### Search over biaxial strain in the (0001) plane for a target volume per atom of GeC (P3m1)

For GeC (P3m1), the biaxial strain in the (0001) plane is varied until the volume per atom comes to 11.51 Å³ within 0.04 Å³. Method: MACE-MPA-0, program: MACE. Only the settings -4.5, -3, -1.5 and 0 % are available for calculation.

A first run at 0 % gives 12.38 Å³. The value so far is too high. Since stretching a crystal usually gives it more volume, the next setting was taken on the side this indicates: −1.5 %, which gave 12.08 Å³. A straight line through the last two runs reaches the target at about −4.3 %. The nearest available setting, −4.5 %, gives 11.50 Å³. The result lies within the tolerance of the target, so the search was ended after three runs.